Goal: find the pressure at which the electron mean free path at 300 K of LaTe (rock salt) reaches 4.88 nm, within 0.06 nm. Calculations with r2SCAN in the unnamed code. The available settings are 0, 1.5, 3 and 4.5 GPa, and no others can be run.

Starting at 3 GPa: 5.70 nm. Above target. One run does not show which way to go, so 1.5 GPa is tried next: 5.30 nm. Straight-line estimate: −0.1 GPa. Next run at 0 GPa, the nearest available, returns 4.85 nm. Close enough to the target of 4.88 nm. Search finished.